# Pressure required for a target minimum direct gap in W4Te3S5 (Pm)

For W4Te3S5 (Pm), the pressure is varied until the minimum direct gap is within 0.01 eV of 0.54 eV. The runs use PBE+D3(BJ) in VASP. The available settings are limited to 0, 1, 2, 3 and 4 GPa.

The first run, at 0 GPa, gives 0.50 eV. Starting from an extreme setting gave a value that is too low. That leaves settings on one side only, and the next run, with 1 GPa, gives 0.55 eV.

The result lies close enough to the target of 0.54 eV, so no further run is needed. The exact target of 0.54 eV lies at about 0.80 GPa when interpolated between the runs.